### Biaxial strain in the (11-20) plane required for a given in-plane stress of Zn3BeS4 (P3m1)

The question is which biaxial strain in the (11-20) plane gives Zn3BeS4 (P3m1) an in-plane stress of 3.068 GPa, allowing 0.300 GPa. It is settled by r2SCAN calculations in VASP. Of all possible settings, only -2, -1, +1 and +2 % are covered by calculations.

A first calculation at -2 % returns -3.166 GPa.

It is known that more stretching needs more tensile stress. With the current value too low, the next run uses +1 % and yields 1.556 GPa.

The last two runs, joined by a straight line, point to roughly +2.0 %. +2 % is the closest setting available and yields 3.082 GPa.

The search is complete after three runs, since the result lies within the tolerance.

The table below gives every run in the sequence in which it was performed.

```
strain (%)  in-plane stress (GPa)
-2                         -3.166
1                           1.556
2                           3.082
```